In this protocol the band gap of 14 crystals of four elements is calculated one crystal after the other with SCAN in GPAW 26.7.0 until one of them reaches 1.792 eV within 0.100 eV. The crystal structures were taken from an earlier relaxation with r2SCAN.

To guide the search, we use the mean atomic mass, which is known for each candidate and is shown below.

| candidate | structure | mean atomic mass (u) |
|---|---|---|
| YSc2In2N5 | C2/m | 48 |
| TaMoSiC | R3m | 79 |
| WMoSi3Ge | Amm2 | 73 |
| TiNb2NiCu6 | P4mm | 67 |
| BaZr2PbO6 | I-42m | 62 |
| Ti3TaNb2C6 | P2/m | 49 |
| Cs3Bi2AsF18 | P-3 | 51 |
| HfZnCu2Se4 | I-42m | 86 |
| Rb2Li2SeS | P2_1/m | 49 |
| Li2HgSiSe4 | I-42m | 70 |
| MgCuPI | Pmm2 | 61 |
| NaLiNb2O6 | R3 | 31 |
| Rb2NaRhF6 | Fm-3m | 41 |
| SiGeSn2O8 | Cmmm | 39 |

The choice of candidate follows a trend seen in earlier results for crystals of four elements: where the mean atomic mass is higher, the band gap is mostly smaller. For TiNb2NiCu6, with which the search opens, the result is 0.000 eV. Since the result lies below the target, we turn to a crystal with a lower mean atomic mass, namely YSc2In2N5 at 48 u. It gives 1.845 eV. Since the value falls inside the tolerance, the search ends here with this crystal as the one sought.